This memo describes a search among 8 crystals of four elements for one with a maximum zone-centre phonon frequency without LO shift of 361.73 cm⁻¹, within 10.00 cm⁻¹. Candidates are calculated one by one with PET-OMAD-S in UPET. Earlier calculations provide the volume per atom for each candidate. These values are given in the following table.

| candidate | volume per atom (Å³) |
|---|---|
| Hf2TiMoSi4 (Pmmm) | 15.6 |
| KGaCuAs2 (P-4m2) | 24.7 |
| ZrHfTiN3 (I4mm) | 10.9 |
| ZnHg2SeS2 (I-4m2) | 24.1 |
| HfNbAlC (P-3m1) | 15.3 |
| LaSc4InN6 (C2/m) | 12.6 |
| SrHfMo2P6 (Pma2) | 17.2 |
| Zr2Nb3C2N3 (Cm) | 11.3 |

The selection relies on a trend seen in earlier results for crystals of four elements: those with a larger volume per atom mostly have a lower maximum zone-centre phonon frequency without LO shift. A first calculation, for LaSc4InN6, gives 603.55 cm⁻¹. To lower the result, the next crystal has a larger volume per atom: SrHfMo2P6, at 17.2 Å³. Its calculation gives 435.41 cm⁻¹. With the result too high, a candidate with a larger volume per atom is selected, namely ZnHg2SeS2 at 24.1 Å³. It yields 277.08 cm⁻¹. After three runs, no untried candidate lies within the expected range of volume per atom, which runs from 17.2 Å³ to 24.1 Å³. The nearest value recorded was 435.41 cm⁻¹, for SrHfMo2P6. The search therefore ends here without a result.